Suppose we want a crystal with a band gap of 3.8 eV, give or take 0.1 eV, among 16 crystals that contain beryllium. We calculate the band gap of the candidates one by one with PBE, using SIESTA 5.4.2. Before starting, it helps to look at the formation energy of the candidates, which earlier calculations have already provided.

| candidate | formation energy (eV/atom) |
|---|---|
| Be3HgS4 (Cm) | -0.7059 |
| BeCo2O3 (Imm2) | -1.3008 |
| ZnBeO2 (P3m1) | -1.9710 |
| BeAu (CsCl type) | -0.1305 |
| BeAu (P2_13) | -0.1167 |
| Be3CdTe2S2 (R3m) | -0.4248 |
| MgBeO2 (P3m1) | -2.5169 |
| BeBi3PS4 (P-43m) | -0.1928 |
| K2Be2SbAs (P-6m2) | -0.2824 |
| Be4GaRe (F-43m) | -0.0676 |
| BeAu (R-3m) | 0.1461 |
| Na2Be3S4 (P-6m2) | -0.9162 |
| ZnBe3Hg2Te6 (P3m1) | -0.1651 |
| ZrBe12 (I4/mmm) | -0.1634 |
| Be3CdSe2S2 (P3m1) | -0.7510 |
| BeCd2O3 (Imm2) | -1.4616 |

For crystals that contain beryllium, earlier results show that the formation energy and the band gap mostly move in opposite directions, so that a higher formation energy goes with a smaller band gap. We used this trend to pick the next candidate. The first candidate is Be3HgS4, and its band gap comes out as 2.0 eV. This is too low, so we next take a crystal with a lower formation energy: ZnBeO2, whose formation energy is -1.9710 eV/atom. It gives 1.2 eV. With ZnBeO2, the value went the wrong way, contrary to what the rule of thumb suggests. Evidently the formation energy alone does not decide the outcome. We carry on. We need to bring the value up, so the next crystal should have a lower formation energy. We pick MgBeO2 (-2.5169 eV/atom) and get 3.8 eV. With this result the crystal meets the requirement, and the search stops.